On the choice of share of Rh replaced by Ir that gives RhSbSe (P2_13) a desired volume per atom

The question here is at which share of Rh replaced by Ir the volume per atom of RhSbSe (P2_13) reaches 19.73 Å³, within 0.01 Å³, and calculations with PBEsol in VASP 6.6.1 are used to answer it. The search is confined to the settings 0, 25, 50, 75 and 100 %, since these are the only ones at which a run can be made.

A first calculation at 75 % yields 19.68 Å³. Being too low, this calls for a change of setting, but its direction cannot be told from one run. A second run at 25 % gives 19.58 Å³. On a linear estimate based on the last two runs the target lies at roughly 100 %. Of the settings available, 100 % comes closest, and there the result is 19.73 Å³. The result falls within the tolerance of the target, and the search is complete after three runs.